Here's a search for the biaxial strain in the (110) plane at which PtRh (P4/mmm) has a Fermi velocity of 3.706 ×10⁵ m/s (tolerance 0.010 ×10⁵ m/s). All runs are PBEsol+SOC, done in GPAW 26.7.0. Structural relaxation was done separately, with PBEsol, before any of these values were calculated. Only -1.6, 0, +0.8 and +1.6 % are available as settings for the runs, so intermediate values can't be checked directly.

The first run, at 0 %, gives 3.750 ×10⁵ m/s. That's too high, and from one run there's no telling which way to go, so the second run is at +0.8 %. It gives 3.701 ×10⁵ m/s. Good enough, as it's inside the tolerance, and the search ends there. Interpolated between the runs, the setting for exactly 3.706 ×10⁵ m/s is about +0.718 %.